Runs with PBEsol in VASP 6.6.1 are used to find the biaxial strain in the (100) plane that brings the density of ZrHfTi2N4 (Pmmm) to 8.390 g/cm³, within 0.030 g/cm³. The choice is limited to -2.4, -1.2, 0, +1.2 and +2.4 %, since runs are possible only there.

The search starts at 0 %, which gives 8.270 g/cm³. So far the result is too low, and stretching a crystal usually lowers its density. The search therefore continues with −2.4 %, giving 8.548 g/cm³.

A linear estimate from the last two runs puts the target near −1.0 %. The closest available setting is −1.2 %, which gives 8.408 g/cm³. The search therefore ends, since the result is within the tolerance.